# Steering the density of Ba2Hf2Te3Se3 (P-6m2) with the pressure

This search looks for the pressure that gives Ba2Hf2Te3Se3 (P-6m2) a density of 7.05 g/cm³, within 0.03 g/cm³. Each run is a calculation with SevenNet-l3i5 in SevenNet. The calculations could be run only at 0, 1, 2, 3 and 4 GPa.

At 0 GPa, the first calculation yields 6.41 g/cm³. A known effect guides the next step: pressure raises the density. The value so far is too low. So the search moves to 1 GPa. That run gives 6.59 g/cm³.

Following a straight line through the last two points leads to about 3.6 GPa. The nearest setting on offer is 4 GPa, and it yields 7.06 g/cm³. That is within the tolerance, so the search ends here.

Here are all the runs, in the order they were carried out.

<table>
<tr><th>pressure (GPa)</th><th>density (g/cm³)</th></tr>
<tr><td>0</td><td>6.41</td></tr>
<tr><td>1</td><td>6.59</td></tr>
<tr><td>4</td><td>7.06</td></tr>
</table>